The aim is to find the biaxial strain in the (110) plane that gives Ga3AlN4 (P-43m) a band gap of 2.363 eV, within 0.030 eV. This is worked out with a series of calculations using LDA in VASP. Runs are possible at 0, +1, +2 and +3 %, and at no other settings.

The first run, at 0 %, gives 2.533 eV.

The opening run sat at one end of the range of settings, and its value was too high. With only one direction left to explore, we move to +2 %, which produces 2.178 eV.

The linear estimate from the last two runs is about +1.0 %. The nearest setting to that is +1 %, and the run there gives 2.359 eV.

That is within the tolerance, so the search ends here after three runs.